# A search among films with (100) faces that contain oxygen for a crystal with a given ionisation energy

Among 9 films with (100) faces that contain oxygen, we seek one whose ionisation energy equals 3.04 eV within 0.20 eV. The ionisation energy is computed with PBE in ABINIT 10.8.3, for a single candidate per run. The table below lists the band gap of each candidate, known from earlier calculations.

```json
[
  {"candidate": "Al3InO6(100)", "crystal structure": "–", "film": "12 Å, In at the surface", "band gap (eV)": 3.0},
  {"candidate": "CaSc2CO2(100)", "crystal structure": "I4/mmm", "film": "3.9 Å", "band gap (eV)": 0.5},
  {"candidate": "HfTiO4(100)", "crystal structure": "P2_1", "film": "9.9 Å", "band gap (eV)": 2.4},
  {"candidate": "TiSiO4(100)", "crystal structure": "Pmn2_1", "film": "8.5 Å", "band gap (eV)": 2.2},
  {"candidate": "Al3GaO6(100)", "crystal structure": "–", "film": "12 Å, Ga at the surface", "band gap (eV)": 3.5},
  {"candidate": "SiO2(100)", "crystal structure": "Pna2_1", "film": "5.1 Å", "band gap (eV)": 5.6},
  {"candidate": "SiGeO4(100)", "crystal structure": "Cmmm", "film": "12.3 Å", "band gap (eV)": 2.6},
  {"candidate": "Al2O3(100)", "crystal structure": "–", "film": "12 Å, Al at the surface", "band gap (eV)": 4.3},
  {"candidate": "CsClO3(100)", "crystal structure": "Pmn2_1", "film": "6.6 Å", "band gap (eV)": 5.2}
]
```

Earlier results for films with (100) faces that contain oxygen show that those with a larger band gap mostly have a higher ionisation energy. This guides the choice of the next candidate.

The first calculation, for SiO2(100), gives 8.41 eV. The value exceeds the target. A candidate with a smaller band gap is CaSc2CO2(100) (0.5 eV), and its result is 2.39 eV. We are below the target and go to a larger band gap: the calculation for TiSiO4(100), with a band gap of 2.2 eV, yields 6.24 eV. Here the search is closed with a negative result. The wanted crystal, aimed at 3.04 eV, should have a band gap from 0.5 eV to 2.2 eV, judging by the guiding rule and the data at hand. No untried candidate has a band gap there. Of all three runs, the one closest to the goal gave 2.39 eV for CaSc2CO2(100).